### Identifying a candidate with the required band gap among crystals that contain mercury

Using GPAW 26.7.0 with GLLB-SC, the band gap is calculated for candidates from 10 crystals that contain mercury, one at a time, until one reaches 4.6 eV within 0.1 eV. Each structure had already been relaxed with PBEsol, and these calculations were performed on the resulting geometries. The mean atomic mass is already known for every candidate and is listed below.

```
candidate,structure,mean atomic mass (u)
ZnHgS2,R3m,82.52
ZnHgSnSe2S2,C2,86.68
Cs2HgO2,I4/mmm,99.68
ZnHgS2,P-4m2,82.52
MgHgS2,R3m,72.25
HgSe,P3_121,139.78
HgTe,P3_121,164.09
Zn2BeHgTe4,I-42m,106.35
Cd4Hg2SeS5,P3m1,90.84
Cd2HgF6,Immm,59.93
```

For crystals that contain mercury, previous results indicate that the band gap is mostly smaller where the mean atomic mass is higher, and the search makes use of this. The search starts with Zn2BeHgTe4, which gives 1.7 eV. This is too low, so a crystal with a lower mean atomic mass comes next: Cd2HgF6, whose mean atomic mass is 59.93 u. It gives 4.6 eV. With this the search is complete after two runs: this is the crystal required.